Which share of Ge replaced by Si brings the heat capacity at 300 K of LiAlGe (half-Heusler) to 21.45 J/(K·mol of atoms), within 0.05 J/(K·mol of atoms), was established by successive PBEsol calculations with Quantum ESPRESSO. Calculations are available only at 0, 25, 50, 75 and 100 %, so the search is confined to these settings.

The search begins at 0 %, where the value is 22.17 J/(K·mol of atoms). With the first run placed at one end of the range of settings and its result too high, the remaining candidates all lay on one side, and the following run, at 25 %, gave 21.94 J/(K·mol of atoms). The straight line connecting the two latest results crosses the target at about 78 %, and the nearest available choice, 75 %, gives 21.48 J/(K·mol of atoms). This is close enough to the target of 21.45 J/(K·mol of atoms), and the search ended after three runs.